To find the share of Mo replaced by W at which the lattice parameter c of MoTeSe (R3m) comes to 19.7472 Å, give or take 0.0080 Å, I did a series of PBE+D3(BJ) runs in the unnamed code. Runs are possible at 0, 33.3, 66.7 and 100 % and at no other settings.

I started at 100 %, which gives 19.8172 Å. Since the starting setting was already an extreme one and the result was too high, I could only move in one direction. The next run, with 66.7 %, gives 19.7525 Å. That is within the tolerance, so the search ends here.